### Finding the strain along [110] under uniaxial stress at which MgF2 (fluorite) reaches a given minimum optical phonon frequency

Question: which strain along [110] under uniaxial stress gives MgF2 (fluorite) a minimum optical phonon frequency of 222 cm⁻¹, to within 2 cm⁻¹? Runs with UPET at the PET-OMAD-S level settle it. The calculations are limited to -3, -2, -1 and 0 %.

The first run, at 0 %, gives 256 cm⁻¹. Since the first run was already at an end of the range and came out too high, all remaining settings lie on one side. -1 % is next and gives 239 cm⁻¹.

A straight line through the last two runs reaches the target near -2.0 %. The nearest available setting, -2 %, gives 223 cm⁻¹. That matches 222 cm⁻¹ within tolerance, so the search stops here, after three runs.